## Setting the biaxial strain in the (111) plane for a given in-plane stress of GaCo (CsCl type)

This page records a search for the biaxial strain in the (111) plane that gives GaCo (CsCl type) an in-plane stress of −6.0 GPa, within 0.6 GPa. All runs were made with HSE06 in the unnamed plane-wave code. No settings other than -1.5, -0.75, +0.75 and +1.5 % are accessible for the runs.

A starting run at −0.75 % yields −2.9 GPa.

Because more stretching needs more tensile stress, a value that is too high indicates on which side the next setting should lie. The setting −1.5 % was taken and yielded −6.0 GPa.

The result lies close enough to the target, and no further runs are needed. In total, two runs were made.